This search goes through 10 indium-doped crystals until one reaches a change in volume per atom of 1.5 % within 0.1 %. Calculations use PBEsol in VASP, one candidate at a time. The distance to the site's neighbours of each candidate is known from earlier calculations:

| candidate | crystal structure | defect | mean distance to neighbours (Å) |
|---|---|---|---|
| PbSe | rock salt | In-doped, cell of 32 atoms | 2.98 |
| Ni2BiAs | P-6m2 | In-doped, cell of 32 atoms | 2.58 |
| GeSnO4 | Pmn2_1 | In-doped, cell of 24 atoms | 2.12 |
| MgGaNi2 | Heusler | In-doped, cell of 32 atoms | 2.55 |
| Mg5ZnSe6 | P4/mmm | In-doped, cell of 48 atoms | 2.81 |
| Cu2GeO4 | I4_1/amd | In-doped, cell of 28 atoms | 2.07 |
| MgZn5O6 | Cm | In-doped, cell of 36 atoms | 2.09 |
| Al4CuRu | R-3m | In-doped, cell of 24 atoms | 2.80 |
| TlMo3Se3 | P6_3/m | In-doped, cell of 28 atoms | 3.46 |
| ZnCd3Se4 | P-43m | In-doped, cell of 32 atoms | 2.65 |

Earlier results for indium-doped crystals show that those with a larger distance to the site's neighbours mostly have a smaller change in volume per atom. This guides the choice of the next candidate.

The search begins with In-doped MgZn5O6, whose change in volume per atom is 2.4 %. Since the value is too high, we choose In-doped MgGaNi2, whose distance to the site's neighbours is larger at 2.55 Å. The result is 1.1 %. The value falls short. In-doped GeSnO4, with a smaller distance to the site's neighbours of 2.12 Å, is tried next and gives 1.5 %. It is the crystal that was looked for, found after three runs.